Goal for SrTaNO2 (I4/mcm): find the biaxial strain in the (001) plane that gives a band gap of 1.023 eV, to within 0.030 eV. Runs are done in VASP at the PBEsol level. Calculations are limited to -2.4, -1.2, 0, +1.2 and +2.4 %.

At 0 % the result is 0.778 eV. The value is below the target. To learn the direction, +1.2 % is tried next and gives 0.641 eV. The last two runs, joined by a straight line, put the target near −2.1 %. Next is −2.4 %, the nearest available, with 1.016 eV. That is within the tolerance of the target, so the search stops here.